At which biaxial strain in the (001) plane does the maximum atomic spin moment of MnFe7B4 (Cmm2) reach 1.774 μB, within 0.009 μB? We answer this with calculations using PBEsol in VASP 6.6.1. Runs are available at -1.2, 0, +1.2 and +2.4 % and at no other settings.

Our starting point is 0 %, which gives 1.721 μB. The value is below the target, but a single run does not show the direction. A second run at -1.2 % gives 1.637 μB. Drawing a straight line through the last two results, we expect the target near +0.8 %. We run at +1.2 %, the closest setting we can use, and get 1.779 μB. This is within the tolerance of the target, so the search ends here after three runs.